**Finding the strain along [0001] under uniaxial stress that gives SiO2 (P6_222) a chosen transverse strain**

We want to find the strain along [0001] under uniaxial stress at which SiO2 (P6_222) has a transverse strain of 0.653 %, give or take 0.070 %. To do so, we run calculations with PBEsol in ABINIT. It helps to keep in mind that the calculations cover just -1.6, -0.8, +0.8 and +1.6 %, and nothing beyond these settings.

A first calculation at -0.8 % yields 0.331 %. The value so far is too low. Since a crystal that is stretched in one direction usually shrinks across it, the next setting to try is -1.6 %, on the side this points to. It gives 0.662 %. That result lies within the tolerance, and the search ends here, after two runs. The runs also allow an interpolated estimate: exactly 0.653 % at about -1.578 %.